Among 11 crystals of space group Imm2, a crystal with a minimum direct gap of 0.82 eV, within 0.08 eV, was sought. Candidates were calculated one after another using LDA in VASP. These calculations started from structures that had already been relaxed with r2SCAN.

Values of mean atomic mass, available in advance for all candidates, are listed here.

```
candidate    mean atomic mass (u)
GaInCu2O4                      47
Al2Ga3N5                       33
Ga5AsP3N                       53
MgHg2S3                        87
Mg2Zn2CdSe5                    69
ScGaCu2O4                      38
LuYAl2O6                       41
Al5Sb3As2                      65
CsRbPdIBr5                     95
Al4GaSb5                       79
LuYIn2O6                       59
```

The choice was guided by earlier results for crystals of space group Imm2: in most of them, a higher mean atomic mass came with a smaller minimum direct gap.

The first calculation, for CsRbPdIBr5, gave 0.28 eV. The result was below the target, so the next candidate had a lower mean atomic mass. This was MgHg2S3 (87 u), which gave 0.42 eV. A straight line through the last two results put the target at a mean atomic mass of about 64 u. Of the remaining candidates, Al5Sb3As2 came nearest, with 65 u, and it gave 0.85 eV. The tolerance was met with this crystal, and the search ended.